### Searching among crystals of space group P6_422 for a given density

In this exercise, the density of 11 crystals of space group P6_422 is calculated candidate by candidate with PBE in VASP 6.6.1, until one is found at 5.94 g/cm³ within 0.20 g/cm³.

The table below gives the mean atomic mass of every candidate, which is known beforehand.

| candidate | mean atomic mass (u) |
|---|---|
| HgTe | 164 |
| BSbO4 | 33 |
| ZnTe | 96 |
| TaSi2 | 79 |
| SnO2 | 50 |
| ZnO | 41 |
| HfO2 | 70 |
| VSi2 | 36 |
| TiO2 | 27 |
| MgTe | 76 |
| NbCu2 | 73 |

The choice is guided by a tendency seen in earlier results for crystals of space group P6_422: a higher mean atomic mass mostly goes with a higher density.

1. The first calculation, for VSi2, yields a density of 4.64 g/cm³.
2. Too low a value calls for a higher mean atomic mass. The next candidate is SnO2, at 50 u, and it yields 3.59 g/cm³.
3. For SnO2, the value moved away from the target rather than toward it. The mean atomic mass is therefore not the only factor, and the search goes on. Since the value is too low, the next candidate should have a higher mean atomic mass. We choose ZnTe (96 u), which gives 6.01 g/cm³.

This crystal is therefore the one sought, and the search ends here.